We searched 12 crystals that contain palladium for one with a Young's modulus of 152.17 GPa (within 4.00 GPa). Candidates were calculated one after another with MEAM in LAMMPS. Each candidate's mean nearest-neighbour distance had been calculated earlier. These values are given below.

| candidate | mean nearest-neighbour distance (Å) |
|---|---|
| NiPd (P4mm) | 2.59 |
| FePd3 (Pmmm) | 2.72 |
| Ni3Pd (Pmmn) | 2.53 |
| Ni5Pd3 (I4/mmm) | 2.61 |
| Ni7Pd (Pmmm) | 2.48 |
| Ni3Pd (P6_3/mmc) | 2.54 |
| FePd (WC type) | 2.67 |
| Ni3Pd (Cu3Au type) | 2.58 |
| Ni4Pd (C2/m) | 2.50 |
| Ni4Pd (R-3m) | 2.51 |
| Co3Pd (Pmmm) | 2.52 |
| NiPd (WC type) | 2.65 |

We used a trend from earlier results for crystals that contain palladium: those with a larger mean nearest-neighbour distance mostly have a lower Young's modulus. First calculated was Ni3Pd (Cu3Au type), with a Young's modulus of 206.53 GPa. The value was above the target. We moved to a larger mean nearest-neighbour distance and took FePd (2.67 Å), which gave 123.04 GPa. A straight line through the last two results put the target at a mean nearest-neighbour distance of about 2.64 Å. The nearest remaining candidate was NiPd (WC type) (2.65 Å), which gave 178.26 GPa. The search was closed after three runs without finding a suitable crystal. To reach 152.17 GPa, the mean nearest-neighbour distance would have had to lie between 2.65 Å and 2.67 Å, going by the rule and the results obtained. The untried candidates all fell outside this range. The closest value recorded was 178.26 GPa, for NiPd (WC type).